## Selecting from crystals with the Heusler structure by their Fermi velocities

The search concerns 11 crystals with the Heusler structure, and the goal is a Fermi velocity of 2.0 ×10⁵ m/s, within 0.4 ×10⁵ m/s. With PW91 in VASP, the candidates are calculated one at a time. For every candidate the volume per atom is already known from earlier calculations. The table below collects these values.

| candidate | volume per atom (Å³) |
|---|---|
| VCo2Si | 11.403 |
| ZrAlCu2 | 15.293 |
| VCo2Sn | 13.650 |
| AlCu2Pt | 13.555 |
| LiGa2Ru | 13.997 |
| LiGa2Rh | 14.096 |
| LiGa2Pt | 14.829 |
| RbTl2Bi | 35.668 |
| LiMg2Ag | 18.589 |
| VOs2Si | 13.452 |
| VFe2Si | 11.132 |

Earlier results for crystals with the Heusler structure show that those with a larger volume per atom mostly have a higher Fermi velocity. This trend guides the choice of candidates. The search starts with LiGa2Pt. Its Fermi velocity is 10.7 ×10⁵ m/s. With the last value too high, VFe2Si is taken next, as its volume per atom (11.132 Å³) is smaller. The calculation yields 1.5 ×10⁵ m/s. The linear estimate from the last two results is a volume per atom of about 11.333 Å³. Closest to this among those left is VCo2Si at 11.403 Å³, giving 1.8 ×10⁵ m/s. That matches the target of 2.0 ×10⁵ m/s within the tolerance, so this is the crystal that was looked for.